## Target density of ScGe2SbTe5 (P3m1): scan over biaxial strain in the (0001) plane

The task was to find the biaxial strain in the (0001) plane at which the density of ScGe2SbTe5 (P3m1) reached 5.582 g/cm³, within 0.010 g/cm³. This was answered with calculations using rVV10 in Quantum ESPRESSO 7.5. Calculations were possible only at 0, +1.2, +2.4 and +3.6 %, so the search was restricted to these settings.

The search began with a run at 0 % and a result of 5.817 g/cm³. So far the value had been too high. It is established that stretching a crystal usually lowers its density, so +1.2 % was chosen for the next run, and it gave 5.737 g/cm³. From the last two runs, a linear estimate placed the target near +3.5 %. We used the closest available setting, +3.6 %, and obtained 5.586 g/cm³. This met the requirement, and no further runs were made.